### A search through crystals that contain molybdenum for a wanted value of density

Among 12 crystals that contain molybdenum, one with a density of 9.39 g/cm³, within 0.30 g/cm³, is to be found. Candidates are calculated one by one with PBE in GPAW. To guide the search, we use the mean atomic mass of each candidate, which is already available:

```
candidate,mean atomic mass (u)
Re3MoTe4S4 (R3m),108
TaW2Mo (Pmmm),161
Nb3MoN4 (Pm-3m),54
TiAlWMo (F-43m),89
MgMoPb2O6 (Fm-3m),63
TaW3Mo3 (Cm),146
Co2Mo (cubic Laves),71
TaMoO4 (Cmmm),57
NiRhMo6 (Pm-3),92
ZrMoS8 (P422),44
WMo2 (I4/mmm),125
CoMo2 (fluorite),84
```

For crystals that contain molybdenum, earlier results suggest that the density tends to be higher when the mean atomic mass is higher. We let this guide the search.

A calculation for WMo2 comes first and yields 13.10 g/cm³. Too high. We therefore choose CoMo2, whose mean atomic mass is lower (84 u), and find 8.83 g/cm³. Drawing a straight line through the last two points, we expect the target near a mean atomic mass of 89 u. The closest remaining candidate is TiAlWMo, at 89 u, which yields 9.36 g/cm³. Since this crystal meets the target, the search is finished after three runs.